Finding a target band gap within crystals of space group C2/c

Among 16 crystals of space group C2/c, I search for a band gap of 2.08 eV within 0.20 eV, using PBE in VASP for one candidate after another. The formation energy of each candidate is known from earlier calculations and is listed below.

| candidate | formation energy (eV/atom) |
|---|---|
| SrCa2 | 0.014 |
| Na4B2O5 | −2.097 |
| NiH2SeO5 | −0.799 |
| Ba2MnO3 | −2.168 |
| Al2SiO5 | −2.851 |
| HfTaWC3 | −0.517 |
| Fe4B3 | −0.323 |
| AgSbS2 | −0.197 |
| SiGe | 0.014 |
| KCrS2 | −0.903 |
| TaNbH2O6 | −2.214 |
| Ta2NbC3 | −0.641 |
| CsGaTe2 | −0.738 |
| FeHO2 | −1.124 |
| Li2TaNbO6 | −2.628 |
| TaNbAg2O6 | −1.959 |

In earlier results for crystals of space group C2/c, the band gap mostly falls as the formation energy rises, so a higher formation energy points to a smaller band gap. I picked candidates on that basis. My first calculation is for Li2TaNbO6 and gives 3.84 eV. To bring the value down, I pick TaNbAg2O6, with a higher formation energy (−1.959 eV/atom), and get 2.21 eV. It matches the target of 2.08 eV, so the search ends with this crystal.